Finding the biaxial strain in the (0001) plane that gives YSc2InO6 (R3) a target band gap

The target here is a band gap of 4.282 eV for YSc2InO6 (R3), accepted within 0.010 eV. Runs at different values of the biaxial strain in the (0001) plane are calculated with r2SCAN in GPAW until one meets it. No run can be made at settings other than 0, +0.5, +1 and +1.5 %.

The starting point is 0 %, and the result there is 4.349 eV.

With the first run at the edge of the available settings already too high, the search can only continue in one direction. It proceeds to +0.5 %, where the result is 4.275 eV.

The target of 4.282 eV is reached at +0.5 %, where the result is 4.275 eV.

Interpolating the results gives about +0.453 % as the setting where exactly 4.282 eV would be reached.